# Matching a set density within a group of crystals that contain aluminium

Which of 12 crystals that contain aluminium has a density of 5.0 g/cm³, within 0.2 g/cm³? We calculate the density for one candidate at a time. Each run uses PBE in SIESTA. The table below lists the candidates with their known mean atomic mass.

```
candidate           mean atomic mass (u)
Al2CoNi (P4/mmm)                   42.90
Al2CuAg (R3m)                      56.34
AlCoCu (P3m1)                      49.82
AlIn2Sb3 (P3m1)                   103.65
Hf5Al2C3 (R-3m)                    98.24
AlAg (Pmmn)                        67.43
Al3Cu3Pt2 (P-6m2)                  82.72
TiAl2Ni (I4/mmm)                   40.13
Ti2Al3Ru (I-4m2)                   46.29
Sr2AlBiO6 (P4/mmm)                 50.72
Al3Ga2InP2N4 (Cm)                  37.77
AlGa2In3N6 (P3m1)                  49.58
```

Earlier results for crystals that contain aluminium show a trend. Those with a higher mean atomic mass mostly have a higher density. We use this to choose the next candidate.

First comes Al3Cu3Pt2. The calculated density is 9.0 g/cm³. This is too high. So we pick a crystal with a lower mean atomic mass: Al3Ga2InP2N4, with 37.77 u. It gives 4.2 g/cm³. A straight line through the last two results puts the target at a mean atomic mass of about 45.26 u. Of the remaining candidates, Ti2Al3Ru comes nearest, with 46.29 u. It gives 4.9 g/cm³. The result is close enough to the target. This crystal is the answer.